In this section, the pressure was sought at which the volume per atom of Nb3WO8 (Immm) reached 11.191 Å³ to within 0.040 Å³. The runs were made with PBEsol in SIESTA 5.4.2. Calculations could be performed at 0, 5, 10 and 20 GPa, and at these settings alone.

The search began at 0 GPa, where the value came out at 11.515 Å³. The current result was too high. As pressure lowers the volume per atom, the setting was moved to 10 GPa, where the value came out at 11.124 Å³. The target lay between the results at 0 GPa and 10 GPa, so the next run was made at 5 GPa, between the two. It gave 11.309 Å³. Neither of the neighbouring settings 5 GPa and 10 GPa gave a result within the tolerance, although the target of 11.191 Å³ lay between them. Of the two, 10 GPa was closer, with 11.124 Å³. By a straight line between the results, the target corresponded to about 8.2 GPa.